Among 10 crystals of space group Pm, a crystal with a Young's modulus of 160 GPa (tolerance 9 GPa) is sought. Each candidate is calculated separately with PET-OMat-S in UPET.

Earlier calculations give the following values of mean nearest-neighbour distance for the candidates.

```
candidate	mean nearest-neighbour distance (Å)
Fe3Co2Ni6Pd	2.475
Ti3Ni4Si	2.436
NiPd3Pt2Si3	2.418
NiPt2RuGe4	2.476
Ni4Si3Ge	2.305
TaNb2V3N6	2.118
TiCoNi2Si4	2.350
NiPd2PtSi4	2.391
Hf3Ti2WN6	2.161
PdIrGe	2.493
```

Among crystals of space group Pm, a larger mean nearest-neighbour distance has mostly gone with a lower Young's modulus in earlier results. The next candidate is chosen on this basis.

The first candidate is Ti3Ni4Si. Its Young's modulus is 146 GPa. Since the value falls short of the target, the search moves to a smaller mean nearest-neighbour distance. NiPd3Pt2Si3, at 2.418 Å, gives 124 GPa. The result for NiPd3Pt2Si3 moved away from the target, contrary to the rule of thumb. Mean nearest-neighbour distance therefore does not determine the outcome alone. The search continues. To raise the result, NiPd2PtSi4 is chosen, whose mean nearest-neighbour distance is smaller (2.391 Å). Its value is 157 GPa. This crystal meets the criterion, which concludes the search.